Picking a crystal by its bulk modulus among crystals that contain aluminium

We are looking among 14 crystals that contain aluminium for one with a bulk modulus of 55.89 GPa, give or take 7.00 GPa. Each candidate is calculated separately with LDA in VASP 6.6.1.

Earlier calculations provide the volume per atom for every candidate, listed in the following table.

| candidate | structure | volume per atom (Å³) |
|---|---|---|
| Al2AsP | R3m | 21.3 |
| ScAlO3 | R32 | 9.8 |
| AlNi2W | Heusler | 12.2 |
| AlBSbN | R3m | 14.2 |
| Al2InSb3 | P3m1 | 30.4 |
| AlCuRh2 | P4/mmm | 12.5 |
| ScAlO3 | R3c | 9.5 |
| AlGaIn2Sb2As2 | Pmm2 | 27.8 |
| AlCu | P4/mmm | 12.6 |
| Al5AgWMo | P4/mmm | 14.9 |
| AlInP2 | P-4m2 | 22.3 |
| AlCuRh | half-Heusler | 14.4 |
| ScZnAlO4 | R3m | 10.5 |
| Al3Co | Cu3Au type | 13.0 |

We can use what is known for crystals that contain aluminium. In earlier results, those with a larger volume per atom mostly had a lower bulk modulus, so that is how we pick.

The first candidate is AlCu, and its bulk modulus comes out as 132.72 GPa. Since that is too high, we choose Al2AsP, with a larger volume per atom of 21.3 Å³, and obtain 82.14 GPa. A straight line through the last two results puts the target at a volume per atom of about 25.8 Å³. The nearest remaining candidate is AlGaIn2Sb2As2, at 27.8 Å³, and it gives 56.85 GPa. The search stops with this crystal, since it is the one we were looking for.